### Searching among crystals of space group P-43m for a given longitudinal speed of sound

We look among 14 crystals of space group P-43m for one with a longitudinal speed of sound of 6.251 km/s, within 0.300 km/s. The candidates are calculated one after the other with SevenNet-l3i5, using SevenNet 0.13.0. Earlier calculations give the volume per atom for every candidate, as set out in the following table.

```
candidate	volume per atom (Å³)
AlIn3N4	14.549
Y4NiPt3Sb4	23.573
SiSn3C4	14.714
FeCu3S4	19.203
Ga4P3N	18.136
Sc3GaN4	13.959
Al4P3N	17.707
GaAl3N4	10.893
In4AsP3	27.212
In4P3N	23.051
Na3CaYSe4	31.465
B4PN3	7.046
B4P3N	10.176
AlB3P4	12.938
```

Since earlier results for crystals of space group P-43m show the longitudinal speed of sound mostly to be lower when the volume per atom is larger, the candidates are chosen with this in mind.

For the first candidate, AlB3P4, the longitudinal speed of sound comes out at 10.110 km/s.

Since the value exceeds the target, the next candidate should have a larger volume per atom. This is In4P3N, at 23.051 Å³, which yields 4.355 km/s.

Assuming a straight line through the last two results gives an estimated volume per atom of 19.719 Å³. Of the candidates still open, FeCu3S4, with 19.203 Å³, is closest. It gives 3.471 km/s.

With FeCu3S4 the value moved in the wrong direction, which shows that volume per atom does not decide everything. The search continues. Since the value falls short of the target, the next candidate should have a smaller volume per atom. This is Sc3GaN4, at 13.959 Å³, which yields 7.408 km/s.

From the last two results, a straight line suggests a volume per atom of about 15.500 Å³. The remaining candidate closest to this is SiSn3C4 (14.714 Å³), giving 6.240 km/s.

This crystal meets the requirement, and the search is complete.